To find the number of layers that gives GeS (Pnma) an electron affinity of 3.615 eV (within 0.010 eV), we ran a series of rVV10 calculations in the unnamed plane-wave code. Keep in mind that the calculations are available at 1, 2, 3 and 4 layers and at no other settings.

We start at 2 layers. This gives 3.544 eV.

Too low. One run is not enough to know which way to go, so the next run is at 3 layers. It gives 3.608 eV. That meets the target within the tolerance, which ends the search after two runs.